Question: at which biaxial strain in the (010) plane does the density of ZrTiSi2 (Pmn2_1) reach 4.864 g/cm³, within 0.007 g/cm³? Calculations with PBE in VASP 6.6.1 answer it. Runs can be made only at -0.8, 0, +0.8 and +1.6 %. Settings in between cannot be run.

A first calculation at 0 % yields 4.957 g/cm³. Because stretching a crystal usually lowers its density and the current value is too high, the next setting to try is +0.8 %. This yields 4.910 g/cm³. The last two runs define a straight line. It hits the target near +1.58 %. The run at +1.6 %, the nearest setting, gives 4.864 g/cm³. The value 4.864 g/cm³ at +1.6 % is within tolerance. The search ends after three runs.

For reference, all runs are shown below in order of execution.

```
strain (%)  density (g/cm³)
0                     4.957
0.8                   4.910
1.6                   4.864
```